## Finding the pressure that gives CuBiSeO (P4/nmm) a target minimum direct gap

We looked for the pressure that brings the minimum direct gap of CuBiSeO (P4/nmm) to 0.506 eV (tolerance 0.030 eV), calculating with PBE in Elk 10.4.9. Only 0, 4, 8 and 16 GPa can be used as settings for the runs.

Starting at 0 GPa, we obtain 0.311 eV. Starting from an extreme setting gave a value below the target. That leaves only the settings on one side, and 8 GPa comes next, at 0.687 eV. Linearly, the target should lie near 4.1 GPa. The closest setting available is 4 GPa, and it gives 0.524 eV. That is within the tolerance of the target, so the search stops here.